Matching a required minimum direct gap within crystals of three elements

This section searches 12 crystals of three elements for a minimum direct gap of 4.95 eV, with a tolerance of 0.20 eV. Each candidate is calculated in turn with HSE06 using VASP. The geometries had been optimized with PBEsol prior to the calculations reported here. The following table gives the known mean atomic mass of every candidate.

```
candidate         structure  mean atomic mass (u)
LuVO4              I4_1/amd                  48.3
NaLaS2             I4_1/amd                  56.5
Cd3Hg2Se5             I-4m2                 113.3
In2CdO4                Imma                  58.0
Pb2SeS               P4/nmm                 131.4
ZrSi2N4                 R3m                  29.1
Mg3SbH3               Pm-3m                  28.2
ScGaO3                  R32                  32.5
BaZrO3     cubic perovskite                  55.3
NbGaF8                 Cmmm                  31.5
YScN2              I4_1/amd                  40.5
BaMg2O3                Immm                  39.0
```

Among crystals of three elements, a higher mean atomic mass mostly goes with a smaller value of minimum direct gap, according to earlier results. The search makes use of this. The calculation for ScGaO3, taken first, yields 5.75 eV. The result lies above the target. The search therefore moves to LuVO4, whose mean atomic mass is higher at 48.3 u, and obtains 4.45 eV. A straight line through the previous two results reaches the target at a mean atomic mass of about 42.2 u. Calculating YScN2, the closest remaining candidate at 40.5 u, gives 0.97 eV. The calculation for YScN2 did not bring the result closer to the target, which shows that factors other than the mean atomic mass play a part. The search goes on. To raise the value, the next candidate is BaMg2O3, with a lower mean atomic mass of 39.0 u. Its result is 4.92 eV. This is the crystal that was looked for, and the search ends.